I search for the biaxial strain in the (0001) plane that gives WMoSeS3 (P3m1) a minimum direct gap of 1.966 eV (tolerance 0.030 eV), calculating with HSE06@PBE in GPAW. Before these calculations I had relaxed all crystal structures with PBE+D3(BJ). I can only run the calculations at -2, -1, 0, +1 and +2 %.

The first setting I try is 0 %. Result: 1.649 eV. Too low. With a single run I cannot tell the direction, so I make a second run at -2 %, which gives 1.961 eV. That is inside the tolerance, and I need no further runs.